## The biaxial strain in the (0001) plane required for a prescribed density in BN (wurtzite)

For BN (wurtzite), I determine with PBE calculations in Quantum ESPRESSO 7.5 the biaxial strain in the (0001) plane at which the density comes to 3.61 g/cm³ within 0.02 g/cm³. The settings available to me were -2.4, -1.2, 0, +1.2 and +2.4 %, and I have no results in between.

I start at +2.4 % and obtain 3.30 g/cm³. At this point my result was too low. It is known that stretching a crystal usually lowers its density, so the next setting I chose was +1.2 %, and it yielded 3.38 g/cm³. The last two runs, joined by a straight line, put the target at roughly -2.2 %. At -2.4 %, the nearest available setting, I find 3.61 g/cm³. This is close enough to 3.61 g/cm³ to meet the tolerance, and I stopped there.

The following table collects these runs in the order I made them.

| strain (%) | density (g/cm³) |
|---|---|
| 2.4 | 3.30 |
| 1.2 | 3.38 |
| -2.4 | 3.61 |